Among 10 crystals that contain indium, we want one whose formation energy comes to −0.216 eV/atom, within 0.030 eV/atom. Calculations run one candidate at a time with WC in GPAW.

Below is the volume per atom of each candidate, as found in earlier calculations.

```
candidate	structure	volume per atom (Å³)
In2AgAuS4	I-4	23.8
ScInO3	P3m1	11.6
In3Pt2	P-3m1	19.9
InCu2BSe4	I-4	20.2
InNiSn	half-Heusler	19.3
Lu3InN	Pm-3m	19.8
GaIn2As3	Imm2	26.3
Al3InN4	Pmmm	9.5
In2CdTe4	I-4	34.2
HfInIrRu	F-43m	16.5
```

Past results for crystals that contain indium point the way: a larger volume per atom has mostly come with a higher formation energy, and the choice follows from that. To start, we calculate InCu2BSe4 and get −0.248 eV/atom. Below the target. In2AgAuS4 has a larger volume per atom, 23.8 Å³, and gives −0.363 eV/atom. The result for In2AgAuS4 moved away from the target, against the rule of thumb, so the volume per atom is clearly not all that counts. We carry on with the search. We are below the target, so I chose GaIn2As3, which has a larger volume per atom (26.3 Å³). The calculation gives −0.228 eV/atom. That matches the target of −0.216 eV/atom, and the search ends after three runs.